We look for a crystal with a minimum optical phonon frequency of 88.45 cm⁻¹, within 5.00 cm⁻¹, among 11 crystals of space group R3m, calculating one candidate after another with PBEsol in the unnamed plane-wave code.

Here are the candidates alongside their mean nearest-neighbour distance, as found in earlier calculations.

| candidate | mean nearest-neighbour distance (Å) |
|---|---|
| AlInSbN | 2.15 |
| Cd2PCl | 2.52 |
| ZrHfSn2O6 | 2.06 |
| ZnAl3GaCdO8 | 1.94 |
| GeC | 1.97 |
| GaIn3Sb2P2 | 2.57 |
| TiVC | 2.03 |
| In4SbAs2P | 2.63 |
| InTlPN | 2.32 |
| WGeC2 | 1.99 |
| CuScO2 | 1.97 |

Previous results for crystals of space group R3m suggest a useful rule: where the mean nearest-neighbour distance is larger, the minimum optical phonon frequency is mostly lower. The search makes use of this. We start with InTlPN, which gives 41.12 cm⁻¹. Too low, so we turn to a smaller mean nearest-neighbour distance, choosing AlInSbN (2.15 Å), which gives 64.98 cm⁻¹. The result falls short, pointing to a crystal with a smaller mean nearest-neighbour distance. We take ZrHfSn2O6, at 2.06 Å, and obtain 61.60 cm⁻¹. ZrHfSn2O6 goes the wrong way, which shows that the mean nearest-neighbour distance alone does not decide the outcome. The search continues. To bring the value up, the next choice has a smaller mean nearest-neighbour distance: GeC, at 1.97 Å, giving 101.08 cm⁻¹. A straight line through the last two results puts the target at a mean nearest-neighbour distance of about 2.00 Å. The nearest of the remaining candidates is WGeC2, at 1.99 Å, and it gives 89.75 cm⁻¹. This is the crystal being sought, so the search ends here.